# Biaxial strain in its plane as a handle on the maximum zone-centre phonon frequency without LO shift of WSe2 (single layer)

We look for the biaxial strain in its plane at which WSe2 (single layer) has a maximum zone-centre phonon frequency without LO shift of 309.1 cm⁻¹, within 0.6 cm⁻¹, using PBEsol in Quantum ESPRESSO 7.5. Only the settings 0, +1, +2 and +4 % are available for runs.

Our first run is at +4 %. It yields 296.5 cm⁻¹.

Starting from an extreme setting gave a value that is too low. That leaves settings on one side only, and the next run, with +2 %, gives 303.1 cm⁻¹.

From the last two runs, a linear estimate places the target at about +0.2 %. At 0 %, the nearest available setting, we obtain 309.2 cm⁻¹.

That is within the tolerance, which ends the search after three runs.

The table below lists every run described above, in the order in which it was made.

| strain (%) | max. phonon at Γ, no LO shift (cm⁻¹) |
|---|---|
| 4 | 296.5 |
| 2 | 303.1 |
| 0 | 309.2 |